### How the pressure changes the lattice parameter a of Ni3Cu4 (I4/mmm)

The target is a lattice parameter a of 2.452 Å for Ni3Cu4 (I4/mmm). A deviation of up to 0.004 Å is acceptable. We change the pressure and calculate with EAM in LAMMPS 22 Jul 2025. Keep in mind that only a few settings are available. They are 0, 4, 8, 12 and 16 GPa.

Our starting point is 0 GPa. There the calculation gives 2.523 Å.
The current value is too high. Here the physics helps, since pressure usually shortens the lattice parameters. The next setting is therefore 8 GPa. It gives 2.484 Å.
From the last two runs, a linear estimate gives about 14.6 GPa. The nearest available setting is 16 GPa. It yields 2.451 Å.
This is within the tolerance. So the search stops here.